## Screening films that contain zinc by net spin moment per atom

Which of 14 films that contain zinc has a net spin moment per atom of 0.73 μB, within 0.07 μB? The net spin moment per atom is calculated with PBEsol in VASP 6.6.1, one candidate at a time. The table lists the mean nearest-neighbour distance for each candidate, taken from earlier calculations.

| candidate | crystal structure | film | mean nearest-neighbour distance (Å) |
|---|---|---|---|
| ZnFeNi2(110) | Pmmm | 6.1 Å | 2.424 |
| Ho2ZnPd(110) | P4/mmm | 5.0 Å | 2.835 |
| MnZnTe2(11-20) | R3m | 6.5 Å | 2.610 |
| CeZnSbO(100) | P4/nmm | 4.1 Å | 2.419 |
| Ti6Zn2HgSn3(110) | – | 7 Å, Zn at the surface | 2.783 |
| MnZn(110) | CsCl type | 6.2 Å | 2.547 |
| ZnCoTe2(11-20) | R3m | 6.2 Å | 2.473 |
| Mg3ZnCuO5(100) | – | 9 Å, Cu at the surface | 1.973 |
| ZnCo2Sn(110) | P4/mmm | 4.3 Å | 2.486 |
| Mg2Zn3CuO6(10-10) | – | 10 Å, Cu at the surface | 1.977 |
| EuZn3(110) | Fm-3m | 7.0 Å | 2.763 |
| GdZn(110) | CsCl type | 5.0 Å | 2.956 |
| Mg2ZnCuO4(001) | – | 12 Å, Cu at the surface | 2.054 |
| Zr3TiZnPt(100) | – | 11 Å, Ti at the surface | 2.697 |

Earlier results for films that contain zinc show that a larger mean nearest-neighbour distance mostly goes with a larger net spin moment per atom. This guides the choice.

For EuZn3(110), the first candidate, the net spin moment per atom comes out as 1.80 μB. Since the result lies above the target, ZnFeNi2(110) comes next, with a smaller mean nearest-neighbour distance of 2.424 Å. Its value is 0.92 μB. The last two results, joined by a straight line, place the target at a mean nearest-neighbour distance of about 2.351 Å. CeZnSbO(100), at 2.419 Å, is nearest and gives 0.27 μB. After three runs, the search stops without a result. The results and the search rule place the wanted mean nearest-neighbour distance between 2.419 Å and 2.424 Å. None of the untried candidates lies in this interval. The nearest value came from ZnFeNi2(110): 0.92 μB.